We searched among 13 crystals of space group Pm for one with a band gap of 1.132 eV, within 0.050 eV, calculating the band gap with HSE06 in PySCF for one candidate at a time. The geometries underlying these results were relaxed with PBEsol in a preceding step. The table below gives the known mean atomic mass for every candidate.

```
candidate	mean atomic mass (u)
ScZnAlSnN4	39
Cd3HgSeS3	89
Sn4TeSeS2	93
Al2In2SbP3	62
Al3GaSb2As2	68
AlGaIn2N4	48
Zn2Pb2Te3S	120
HgPb3SeS3	125
Al2GaInSbAsP2	62
Sc2ZnSnN4	41
LiCuBrCl	46
Al3GaSbAs2P	57
Ga4Sb2AsP	79
```

Earlier results for crystals of space group Pm link a higher mean atomic mass to a smaller band gap in most cases, and this tendency served as a guide in choosing among them. We began with AlGaIn2N4, for which the calculation yields 1.972 eV. The value exceeds the target, and we therefore selected Cd3HgSeS3, whose mean atomic mass of 89 u is higher. Its calculation gives 1.121 eV. The crystal thus meets the target of 1.132 eV within the tolerance and is the one the search was aimed at.